Calculations with MACE-MPA-0 in MACE are used to find out which pressure brings the density of Ga4Sb3As (Cm) to 5.375 g/cm³, to within 0.010 g/cm³. Only a fixed set of settings is available for the runs, namely 0, 0.5, 1, 1.5 and 2 GPa.

At 0 GPa, the first calculation gives 5.277 g/cm³.

Because pressure raises the density, and the value at this point is too low, it makes sense to move to 1 GPa. This run gave 5.381 g/cm³. This is within the tolerance of the target, so the search ends here.